Candidates among films that contain germanium for a required ionisation energy

Calculations with PBE in VASP 6.6.1 were performed for one candidate at a time, in order to identify among 14 films that contain germanium one whose ionisation energy is 8.42 eV, within 0.20 eV.

The following table gives the band gap of the candidates, taken from earlier calculations.

| candidate | crystal structure | film | band gap (eV) |
|---|---|---|---|
| SiGeO4(110) | C222_1 | 10.1 Å | 3.80 |
| Ge2SnPb(11-20) | R3m | 4.5 Å | 0.27 |
| Ge2Sn2Te3Se(010) | Cm | 4.3 Å | 0.73 |
| SiGe3(11-20) | P3m1 | 10.0 Å, H-capped | 1.12 |
| TiGeO4(100) | Cmmm | 13.0 Å | 1.62 |
| GeSnO4(010) | P2_1/c | 4.7 Å | 1.94 |
| Sc2GeTe3Se(010) | Imm2 | 8.8 Å | 0.56 |
| Ga2SiGeO7(010) | Cm | 12.2 Å | 1.90 |
| GeSe2(110) | I-42d | 8.5 Å | 1.49 |
| GePb3C2(11-20) | P3m1 | 6.0 Å | 0.21 |
| ZrGeSO3(001) | – | 11 Å, S at the surface | 1.13 |
| SiGe3Sn2(11-20) | P3m1 | 6.4 Å, H-capped | 1.04 |
| GeSn2C(11-20) | P3m1 | 7.9 Å | 0.36 |
| Si2GeC(11-20) | R3m | 3.6 Å | 0.87 |

The selection was guided by earlier results for films that contain germanium, in which a larger band gap is mostly accompanied by a higher ionisation energy.

First, SiGe3(11-20) was calculated, yielding an ionisation energy of 4.57 eV. Too low a result led to the choice of a crystal with a larger band gap, namely SiGeO4(110) (3.80 eV), which yielded 8.36 eV. Since the result corresponds to the target of 8.42 eV, this crystal was taken as the one sought.